Using PBE0 in VASP 6.6.1, we look for the strain along [0001] under uniaxial stress that brings the band gap of TiSiC2 (P6_3mc) to 2.60 eV, within 0.01 eV. PBE supplies the relaxed structures on which these calculations rest. The answer has to come from a fixed set of settings, because runs are possible only at -3, -1.5, 0, +1.5 and +3 %.

At -3 %, our first run yields 2.81 eV. Our first choice is the setting at one end of the range, and the result is too high. Only one side is left to search. We continue with -1.5 %, which gives 2.78 eV.

That brings us closer without reaching the target. We go further, to +1.5 %, which gives 2.69 eV. We fit a straight line to the last two runs and read off about +4.5 %. The run at +3 %, nearest to that, gives 2.60 eV. This result meets the target within the tolerance, and the search ends.